At what biaxial strain in the (001) plane does the band gap of InP (zinc blende) reach 0.29 eV, within 0.01 eV? This is determined by calculations with rev-vdW-DF2 in VASP. Runs may be made at -2, -1, 0, +1 and +2 %. No other settings are possible.

At 0 %, the first calculation yields 0.40 eV. This is too high. One run does not show which direction to take, so a second run is made at -2 %. It gives 0.43 eV. The change moved away from the target. A run on the other side, at +1 %, gives 0.29 eV. The target is 0.29 eV, and this result falls within the tolerance. The search ends after three runs.